Required biaxial strain in the (001) plane for a target volume per atom in LaCd2Ru2B (P4/mmm)

Task: find the biaxial strain in the (001) plane at which the volume per atom of LaCd2Ru2B (P4/mmm) reaches 18.5 Å³, within 0.1 Å³. Calculations use PBEsol in the unnamed plane-wave code. We can run at 0, +1.5, +3 and +4.5 % and at no other setting.

Run 1 at 0 % gives 17.9 Å³.

The value so far is too low. Since stretching a crystal usually gives it more volume, the next setting is +3 %. It gives 18.5 Å³. This falls within the tolerance, and the search is done.